The task is to find, among 12 crystals that contain aluminium, a crystal with a formation energy of -0.2674 eV/atom, within 0.0200 eV/atom. Candidates are calculated one after another with PET-OMAD-S in UPET 0.3.1. For each candidate, the mean nearest-neighbour distance has already been calculated. These values are collected in the following table.

```
candidate,structure,mean nearest-neighbour distance (Å)
Ga3AlAs4,P3m1,2.45
Al2In3Sb3As2,Imm2,2.64
AlGa2AsP2,P3m1,2.37
Al2Ga2InP5,I-4m2,2.38
V3Al,Fm-3m,2.59
Al3Ga3Sb2As4,Pc,2.48
AlIn3SbAs3,Pmm2,2.57
Al3Ga3SbN5,Cm,1.96
Al2Ga3InN6,P-4m2,1.94
Al4SbP2N,P-4m2,2.25
AlGaAsP,Pm,2.38
Al3GaIr4,Im-3m,2.59
```

In earlier results for crystals that contain aluminium, the mean nearest-neighbour distance and the formation energy mostly rise together: a larger mean nearest-neighbour distance goes with a higher formation energy. This is used to select the next candidate.

1. The search opens with Al2In3Sb3As2. Its formation energy is -0.1480 eV/atom.
2. The result exceeds the target. The next candidate therefore has a smaller mean nearest-neighbour distance: Al3Ga3Sb2As4 (2.48 Å), which gives -0.2570 eV/atom.

With this value the target of -0.2674 eV/atom is met within the tolerance, and this crystal is taken as the one sought.